# AlInP2 (R3m): finding the pressure that gives a chosen density

The task is to find the pressure that gives AlInP2 (R3m) a density of 3.74 g/cm³, to within 0.01 g/cm³. The density is calculated with PBEsol in ABINIT 10.8.3. Calculations can be run only at the settings 0, 0.5, 1 and 2 GPa.

The search starts at 0 GPa, where the value is 3.71 g/cm³. At this stage the value is too low. Because pressure raises the density, the search moves to 1 GPa. The result is 3.76 g/cm³. A linear estimate from the last two runs puts the target near 0.60 GPa. We run at 0.5 GPa, the closest available setting, and obtain 3.73 g/cm³. This meets the target of 3.74 g/cm³ within the tolerance. The search stops after three runs.